# Finding the share of Cd replaced by Mg that gives CdS (zinc blende) the volume per atom we want

Here we're looking for the share of Cd replaced by Mg that gives CdS (zinc blende) a volume per atom of 24.142 Å³, within 0.100 Å³. The calculations are done with PBEsol in VASP. The runs are limited to 0, 25, 50, 75 and 100 %, with nothing in between.

The first run, at 100 %, gives 22.530 Å³. Here the first run already used the outermost setting and landed too low. With only one side left to try, we take 50 %, and the result is 23.612 Å³. From a straight line through the last two runs, the target should be around 26 %. We run at 25 %, the nearest available setting, and get 24.199 Å³. So we're within the tolerance, and that ends the search.